**Which of the crystals of four elements has the wanted mean nearest-neighbour distance**

We look for a mean nearest-neighbour distance of 2.53 Å, within 0.01 Å, among 11 crystals of four elements. The candidates are calculated one after the other with Stillinger-Weber, run in LAMMPS.

The mean atomic mass is already known for every candidate. It is listed below.

```
candidate    structure  mean atomic mass (u)
Cd7HgSe2S6          Cm                 83.61
Zn2Cd4Se3S3       P3m1                 76.12
Zn2HgSeS2         Imm2                 79.07
Zn2CdHgTe4          Cm                119.27
Zn3Cd2TeS4         R3m                 67.68
Zn2Cd2TeSe3       Pmm2                 90.01
ZnCd2SeS2         P3m1                 72.22
Cd4TeSe2S         Pmm2                 95.91
Zn2Hg3Se2S3         Cm                 98.67
Cd6Te2Se3S        P3m1                 99.89
ZnHg3Te2Se2         Cm                135.04
```

In earlier results for crystals of four elements, crystals with a higher mean atomic mass mostly show a larger mean nearest-neighbour distance. The choice of candidate follows this trend. The first candidate is ZnCd2SeS2, which gives 2.48 Å. That is too low, so next we pick a crystal with a higher mean atomic mass: Cd7HgSe2S6, at 83.61 u. It gives 2.54 Å. That is close enough to 2.53 Å, and the search ends with this crystal.